The task is to find, among 13 crystals of space group R3m, one with a maximum zone-centre phonon frequency without LO shift of 206 cm⁻¹ within 20 cm⁻¹. Candidates are calculated one by one with MACE-MPA-0 in MACE 0.3.16. The mean atomic mass of the candidates, known in advance, is listed below.

```
candidate  mean atomic mass (u)
YNbNi2Sn2                    89
CdPbSeS                     108
AlAgTe2                      98
Co3NiRu3                     77
SrCaTeS                      72
AlInP2                       51
Y2Sc2AlN5                    36
Si7Ge3                       41
Si9Sn5                       60
MgSc2O4                      25
Fe2Co2Pd                     67
ZnGaAuO4                     57
Si5Ge4C                      44
```

For crystals of space group R3m, earlier results link a higher mean atomic mass to a lower maximum zone-centre phonon frequency without LO shift in most cases. The choice of the next candidate follows this trend.

The search starts with AlInP2, which gives 408 cm⁻¹.

The result is too high. A crystal with a higher mean atomic mass follows, Co3NiRu3 at 77 u, and gives 235 cm⁻¹.

By a linear estimate, the target lies at a mean atomic mass of about 81 u. The next candidate is YNbNi2Sn2, nearest at 89 u, with a result of 250 cm⁻¹.

Against the rule of thumb, YNbNi2Sn2 moved the result away from the target. The mean atomic mass alone does not decide the outcome. Since the value lies above the target, AlAgTe2 is chosen next for its higher mean atomic mass of 98 u. It yields 306 cm⁻¹.

The result for AlAgTe2 moved away from the target, against the rule of thumb, so the mean atomic mass is not all that counts. Since the value lies above the target, CdPbSeS is chosen next for its higher mean atomic mass of 108 u. It yields 193 cm⁻¹.

This crystal meets the target of 206 cm⁻¹ within the tolerance and is the one that was looked for.